The question for ZnHgSeS (P3m1) is which biaxial strain in the (0001) plane puts its volume per atom at 23.775 Å³, allowing 0.040 Å³ either way. We find out with Stillinger-Weber calculations in LAMMPS 22 Jul 2025. Only the settings -0.8, 0, +0.8 and +1.6 % were available for the calculations.

The first run, at 0 %, gives 23.893 Å³.

The value so far is too high. Since stretching a crystal usually gives it more volume, the next setting should lie on the side that corrects this, so we try -0.8 %, which gives 23.671 Å³.

The settings -0.8 % and 0 % are neighbours, and the target of 23.775 Å³ lies between their results, yet neither result falls within the tolerance. The closer of the two is -0.8 %, with 23.671 Å³. A straight line between the two results reaches 23.775 Å³ at about -0.43 %.